# Target density of Al4As3P (I-42m) reached through the share of As replaced by Sb

The share of As replaced by Sb at which the density of Al4As3P (I-42m) reaches 3.60 g/cm³, within 0.03 g/cm³, is sought by calculations with PBEsol in VASP 6.6.1. Calculations are available for 0, 33.3, 66.7 and 100 % only.

A first run at 100 % gives 3.91 g/cm³.

The first run was made at the extreme setting and gave a value that is too high, so only settings on one side remain. The next run, at 33.3 %, gives 3.59 g/cm³. This result lies within the tolerance, so no further runs are made.